Our task is to find the biaxial strain in its plane for which the mean nearest-neighbour distance of WSeS (single layer) comes to 2.443 Å, allowing a deviation of 0.001 Å. The calculations are done with PBEsol in VASP. The available settings are -1.6, -0.8, 0, +0.8 and +1.6 %. Any answer therefore has to be one of these values.

A first run at +1.6 % returns 2.454 Å. The result so far is too high. Since stretching a crystal usually moves its atoms apart, the next setting should lie on the side that corrects this, so we ran +0.8 %, which gave 2.449 Å.

A straight line through the last two runs reaches the target at about -0.16 %. The nearest available setting is 0 %, which gives 2.443 Å. This meets the target within the tolerance, and the search stops here. All together, three runs were made.